We look for the biaxial strain in the (0001) plane at which In6Au2Sn (P-3m1) has a volume per atom of 27.234 Å³, within 0.030 Å³. All runs use SevenNet-0 in SevenNet 0.13.0. Runs are possible only at -1.2, 0, +1.2 and +2.4 %.

The first run, at 0 %, gives 27.068 Å³. The value so far is too low. Since stretching a crystal usually gives it more volume, the next run used +2.4 %, which gave 27.437 Å³.

The last two runs, joined by a straight line, point to about +1.1 %. The nearest setting available is +1.2 %, which gives 27.253 Å³. The result meets the target of 27.234 Å³ within tolerance, and the search is complete.